The aim is to find the share of As replaced by P at which the longitudinal speed of sound of ZnAlAsS (R3m) reaches 6.30 km/s, to within 0.07 km/s. This is determined from calculations with PBEsol in VASP 6.6.1. Results can only be obtained for 0, 33.3, 66.7 and 100 %.

A first run at 0 % yields 5.56 km/s.
A value below the target from the first run, taken at an end of the range, leaves only one direction open. Next in that direction is 33.3 %, with a result of 5.83 km/s.
A straight line through the last two runs reaches the target at about 91 %. The nearest available setting is 100 %, which gives 6.45 km/s.
The results at 33.3 % and 100 % bracket the target. A run at 66.7 %, which lies between them, gives 6.12 km/s.
The target of 6.30 km/s falls between the results of two adjacent settings, 66.7 % and 100 %, and no available setting lies between these. Neither result is within the tolerance. The best available is 100 %, giving 6.45 km/s, and a straight-line estimate places the target near 85 %.